# Screening single layers by electron affinity

Among 12 single layers, I looked for one with an electron affinity of 1.96 eV to within 0.10 eV, running PBE+D3 in CP2K on one candidate after the other.

Earlier calculations already provide the band gap of all candidates:

| candidate | band gap (eV) |
|---|---|
| Mg2ZnCl6 | 4.71 |
| Bi2S3 | 1.09 |
| Al2SeS | 2.02 |
| Sb4Se5S | 0.99 |
| GeC | 2.03 |
| Bi2S2O | 0.99 |
| Al3BN4 | 3.27 |
| AlClO | 5.85 |
| InBi2SbS6 | 1.36 |
| InSe | 1.50 |
| Bi2Te3 | 0.97 |
| Bi2Se3 | 0.90 |

For single layers, earlier results link a larger band gap to a smaller electron affinity in most cases. This is used to pick the next candidate.

1. I started with Bi2S2O and got an electron affinity of 4.18 eV.
2. Too high. The next candidate is Al3BN4, whose band gap is larger at 3.27 eV, and it gives 2.04 eV.

That is within the tolerance, so this crystal is the one being looked for.